At what thickness of a film with (100) faces is the mean nearest-neighbour distance of TaNbAsP (Imm2) equal to 2.4736 Å, within 0.0010 Å? We settle this with PET-MAD-S 1.6 calculations in UPET. Keep in mind that the runs are limited to 5, 6.7, 8.4 and 10.1 Å.

At 10.1 Å, the first result is 2.4966 Å. We started at the edge of the range and landed too high. From here the search can only go one way, so we try 6.7 Å. This gives 2.4766 Å. Still short of the target, so we push on to 5 Å, which gives 2.4742 Å. That meets the target, so we stop after three runs.